We look for a formation energy of -0.206 eV/atom, within 0.030 eV/atom, among 11 crystals that contain niobium, calculating one candidate at a time with PET-OMat-S in UPET. From earlier calculations we already know the volume per atom for each candidate:

```
candidate	structure	volume per atom (Å³)
NbCu3Te2S2	Cmm2	22.710
Nb2MoN3	P-3m1	10.732
Nb2V2Si4As3P	I4mm	15.196
ZrNbCN	P3m1	11.806
NbAl5	P6_322	16.309
Nb3AlRu2	P4/mmm	16.522
Nb2CoCu	Pm	14.667
ScNbPb4	I422	26.079
TiNbSi3Ge	C222	14.940
Nb2B	I4/mcm	13.923
HfTa6NbSi8	Amm2	16.321
```

Among crystals that contain niobium, a larger volume per atom mostly goes with a higher formation energy, according to earlier results. This helps us choose.

First comes Nb2B: -0.424 eV/atom.

Too low. We pick a crystal with a larger volume per atom, HfTa6NbSi8 (16.321 Å³), and get -0.300 eV/atom.

A straight line through the last two results puts the target at a volume per atom of about 18.139 Å³. Of the crystals left, Nb3AlRu2 (16.522 Å³) comes nearest, and it gives -0.191 eV/atom.

That is close enough to the target of -0.206 eV/atom, so this crystal is the answer.